### Finding the biaxial strain in the (0001) plane at which AlInP2 (P3m1) reaches a target minimum direct gap

For AlInP2 (P3m1), we look for the biaxial strain in the (0001) plane that gives a minimum direct gap of 1.27 eV within 0.01 eV. Each run is a calculation with PBE in the unnamed plane-wave code. Only the settings -0.5, 0, +0.5 and +1 % can be used in the calculations.

We begin at +1 % and obtain 1.23 eV. An extreme setting was tried first. Its result falls short of the target, which leaves settings on one side only. Next: 0 %, with 1.30 eV. From the last two runs, a linear estimate gives about +0.43 %. The next run is made at +0.5 %, the setting closest to it, with the result 1.27 eV. With this value the target of 1.27 eV is met within the tolerance, and the search is finished.